Our goal is a crystal with a surface energy of 1.096 J/m², within 0.080 J/m², chosen from 11 films with (10-10) faces. The calculations use PBEsol in SIESTA 5.4.2, and we run them for one candidate at a time.

The table below lists the mean nearest-neighbour distance of each candidate, known from earlier calculations.

| candidate | crystal structure | film | mean nearest-neighbour distance (Å) |
|---|---|---|---|
| CuAuSn2(10-10) | P-3m1 | 14.7 Å | 2.6471 |
| Sc(10-10) | hcp | 5.7 Å | 3.0300 |
| CuSe(10-10) | NiAs type | 13.4 Å | 2.5471 |
| InN(10-10) | wurtzite | 12.4 Å | 2.1269 |
| Nb2CN(10-10) | P-3m1 | 5.2 Å | 2.1251 |
| MgCd2O3(10-10) | P-3m1 | 8.4 Å | 2.1313 |
| AuSn(10-10) | NiAs type | 11.3 Å | 2.8026 |
| SiC(10-10) | NiAs type | 9.9 Å | 2.0012 |
| SrLi4P2(10-10) | R-3m | 6.1 Å | 2.4873 |
| NiTe2(10-10) | CdI2 type | 13.3 Å | 2.5382 |
| ZnO(10-10) | wurtzite | 11.2 Å | 1.9222 |

Let us use what is already known about films with (10-10) faces. For these crystals, earlier results show that a larger mean nearest-neighbour distance mostly comes with a lower surface energy, and this helps us decide which candidate to try.

Our first choice is MgCd2O3(10-10), and the calculation gives 2.187 J/m². Since the value exceeds the target, the next candidate should have a larger mean nearest-neighbour distance. The calculation for CuSe(10-10), whose mean nearest-neighbour distance is 2.5471 Å, gives 0.720 J/m². A straight line through the last two results puts the target at a mean nearest-neighbour distance of about 2.4405 Å. Of the candidates left, SrLi4P2(10-10) comes nearest, with 2.4873 Å, and it gives 1.146 J/m². We can stop here: this crystal meets the target of 1.096 J/m².